# Determination of the strain along [010] under uniaxial stress at which ZrP2 (Pnma) reaches a target mean nearest-neighbour distance

Objective: find the strain along [010] under uniaxial stress at which the mean nearest-neighbour distance of ZrP2 (Pnma) reaches 2.605 Å within 0.001 Å. Each run is a PBE calculation in VASP 6.6.1. Runs are available only at the following settings: 0, +1, +2 and +3 %.

At 0 %, the calculated value is 2.602 Å. The current result is too low. It is known that stretching a crystal usually moves its atoms apart. Accordingly, +2 % is chosen next. Result: 2.610 Å.

Assuming a linear dependence between the last two runs gives +0.8 %. The closest setting available, +1 %, yields 2.606 Å. This meets the target: at +1 % the value is 2.606 Å. The search used three runs.